I look among 13 crystals of space group C2/m for one with a density of 5.4 g/cm³, within 0.3 g/cm³. Each candidate is calculated separately with r2SCAN in VASP.

I list the known mean atomic mass for each candidate here.

```
candidate     mean atomic mass (u)
Hf5NbC6                         88
MgZn2CdSi2O8                    32
CrW7                           167
Pb2SO5                          66
Co2NiSe4                        70
Hg2Pb3Te5                      166
TiSiO4                          23
W3Si4Ge2                        90
LaY5Nb2O14                      45
Y2C3N6                          27
LaSc6AlN8                       34
TaNb4As5                        93
TiMo                            72
```

I choose the candidates using a trend from earlier results: among crystals of space group C2/m, the density is mostly higher where the mean atomic mass is higher.

The first candidate is Pb2SO5, and its density comes out as 7.0 g/cm³.

I need a lower value, so I go to a crystal with a lower mean atomic mass. For LaY5Nb2O14, with 45 u, I get 5.6 g/cm³.

That fits 5.4 g/cm³ within the tolerance, and the search ends after two runs.